This section follows a search through 10 crystals of space group P-3m1 for a volume per atom of 24.73 Å³, with a tolerance of 0.40 Å³, where each candidate was calculated in turn with SevenNet-l3i5 in SevenNet 0.13.0. Known values of the mean atomic mass for all candidates are collected in the following table.

| candidate | mean atomic mass (u) |
|---|---|
| LaTiAl2O6 | 33.67 |
| ZrAl4C4 | 27.47 |
| Ta2Co9W | 89.68 |
| TiCrSb2 | 85.85 |
| Na3TaNb2O9 | 38.65 |
| HfMo2N3 | 68.74 |
| Ba4Nb2O9 | 58.61 |
| HfTiSbP | 94.77 |
| Ag3Bi2SbSe6 | 111.43 |
| LaYMn2O6 | 43.37 |

Earlier results for crystals of space group P-3m1 show that those with a higher mean atomic mass mostly have a larger volume per atom, and this guided the choice of candidates.

The search begins with Ba4Nb2O9, which gives a volume per atom of 17.71 Å³. Since the result lies below the target, the next candidate has a higher mean atomic mass. It is HfTiSbP, at 94.77 u, and it gives 19.46 Å³. To raise the value, the search moves to a higher mean atomic mass and takes Ag3Bi2SbSe6 (111.43 u), which gives 24.98 Å³. This crystal meets the target within the tolerance and ends the search.